Target: a volume per atom of 11.32 Å³ for Nb2Cr2C3 (I4/mmm), within 0.02 Å³. The biaxial strain in the (001) plane is varied, and each run is calculated with PET-OMat-S in UPET 0.3.1. Only the settings 0, +0.8, +1.6 and +2.4 % are accessible to the calculations.

A first run at +2.4 % gives 11.64 Å³. The current value is too high, and stretching a crystal usually gives it more volume. The search therefore moves to +1.6 %, which yields 11.49 Å³. The last two runs, joined by a straight line, point to about +0.69 %. The nearest setting, +0.8 %, gives 11.33 Å³. This lies within the tolerance, and the search is complete.